The aim is to find, among 10 copper-doped crystals, a crystal whose substitution energy is 2.212 eV to within 0.300 eV. Each candidate is calculated in turn with MACE-MPA-0 using MACE 0.3.16. The table below lists the distance to the site's neighbours for each candidate, taken from earlier calculations.

| candidate | crystal structure | defect | mean distance to neighbours (Å) |
|---|---|---|---|
| ZrHfO4 | I4_1/a | Cu-doped, cell of 24 atoms | 1.96 |
| TiO2 | I4_1/amd | Cu-doped, cell of 54 atoms | 2.04 |
| Mn2Fe2Co | I4mm | Cu-doped, cell of 25 atoms | 2.51 |
| Al4Ag3 | I4/mmm | Cu-doped, cell of 35 atoms | 2.89 |
| ZnSb2O4 | P4_2/mbc | Cu-doped, cell of 28 atoms | 2.15 |
| CoSi2 | fluorite | Cu-doped, cell of 24 atoms | 2.42 |
| PdPtSi | half-Heusler | Cu-doped, cell of 24 atoms | 2.47 |
| ScNi2 | cubic Laves | Cu-doped, cell of 24 atoms | 2.45 |
| TiNiSi4 | P4/mmm | Cu-doped, cell of 24 atoms | 2.42 |
| Mn2Ni3Pd3 | P-4m2 | Cu-doped, cell of 32 atoms | 2.70 |

Earlier results for copper-doped crystals show that those with a larger distance to the site's neighbours mostly have a lower substitution energy, which helps guide the choice of the next candidate. Starting with Cu-doped PdPtSi, the calculation gives 0.928 eV. That is too low, so the next candidate should have a distance to the site's neighbours that is smaller: Cu-doped CoSi2, with 2.42 Å. It gives 2.063 eV. So Cu-doped CoSi2 is the answer, giving 2.063 eV, and the search needed two runs.